# Screening crystals of space group R3m for a particular mean nearest-neighbour distance

Calculations with PET-OMAD-S in UPET are used to identify which of 10 crystals of space group R3m reaches a mean nearest-neighbour distance of 2.6694 Å, within 0.0300 Å. The candidates are treated one at a time. Each candidate's mean atomic mass is known from the outset and appears in the table below.

| candidate | mean atomic mass (u) |
|---|---|
| ZrZnSb2 | 100 |
| CaZrPN | 44 |
| Si2GeC | 35 |
| Bi4Sb3As | 160 |
| TiZnSb2 | 89 |
| InBSbP | 70 |
| GaSbP6 | 47 |
| LuYBiAs | 137 |
| Si5GeSn2 | 56 |
| Cd4Te3Se | 114 |

In crystals of space group R3m, as earlier calculations show, a higher mean atomic mass mostly coincides with a larger mean nearest-neighbour distance. The search takes this tendency as its guide.

The first calculation, for CaZrPN, yields 2.4364 Å. The result falls short of the target, and the search turns to a higher mean atomic mass. The choice is TiZnSb2, at 89 u, which yields 2.6377 Å. A linear estimate from the last two results gives a mean atomic mass of about 96 u. ZrZnSb2 is nearest among those left. Its mean atomic mass is 100 u, and it gives 2.6822 Å. This crystal is therefore the one sought, and the search ends here.